The aim is the pressure giving Cd3Te2Se (P3m1) a density of 6.29 g/cm³, within 0.03 g/cm³, found by PBEsol+D3(BJ) calculations in GPAW. Values exist only at 0, 1.5, 3, 4.5 and 6 GPa, with no intermediate settings.

The search starts at 0 GPa, with 6.05 g/cm³. With the current value too low, the search moves to 3 GPa, because pressure raises the density. This setting gives 6.38 g/cm³. A linear estimate places the target at about 2.2 GPa. The run at the nearest setting, 1.5 GPa, yields 6.22 g/cm³. The target of 6.29 g/cm³ falls between the results of the neighbouring settings 1.5 GPa and 3 GPa, and the search ends without a setting that meets it. Linear interpolation suggests about 2.2 GPa. Of the two, 1.5 GPa is closer, with 6.22 g/cm³.